### Screening of sheets that contain tellurium for a set work function

This search looks among 10 sheets that contain tellurium for a work function of 4.993 eV, within 0.020 eV, calculating one candidate at a time with PBE+D3(BJ) in Quantum ESPRESSO. Earlier calculations give the mean nearest-neighbour distance for each candidate, as listed below.

| candidate | form | mean nearest-neighbour distance (Å) |
|---|---|---|
| Ge2P2Te | turned 180°, P over P | 2.38 |
| In3Te4 | 2 layers | 2.94 |
| B2TeS2 | parallel, S over a deeper S | 2.05 |
| SiTe2 | 5 layers | 2.71 |
| As2TeC2 | single layer | 2.09 |
| LaTe3 | 2 layers | 3.17 |
| SnTe2 | single layer | 2.95 |
| In2Te3 | single layer | 2.93 |
| CuTe | single layer | 2.59 |
| InSbTe3 | single layer | 2.97 |

Guiding the choice here is a trend from earlier results for sheets that contain tellurium, in which a larger mean nearest-neighbour distance mostly comes with a larger work function.

Starting with SiTe2, the work function comes out as 4.729 eV.

SnTe2 follows, as its mean nearest-neighbour distance of 2.95 Å is larger and the last result was too low. The result is 5.000 eV.

This matches the target of 4.993 eV within the tolerance, and after two runs the crystal sought has been found.